## Search over strain along [110] under uniaxial stress for a target longitudinal speed of sound of BN (zinc blende)

At which strain along [110] under uniaxial stress does the longitudinal speed of sound of BN (zinc blende) reach 16.31 km/s, within 0.01 km/s? PBEsol calculations in Quantum ESPRESSO are used to find out. Runs are restricted to -3, -2, -1 and 0 %, with no intermediate settings possible.

Starting from 0 % gives 16.04 km/s. At the end of the range, the first run fell short of the target. That leaves the settings on one side only. With −2 %, the result is 16.23 km/s. A linear estimate from the last two points gives about −2.8 %. The closest setting available, −3 %, gives 16.31 km/s. With the result this close to 16.31 km/s, within the tolerance, no further runs are needed. The search took three runs.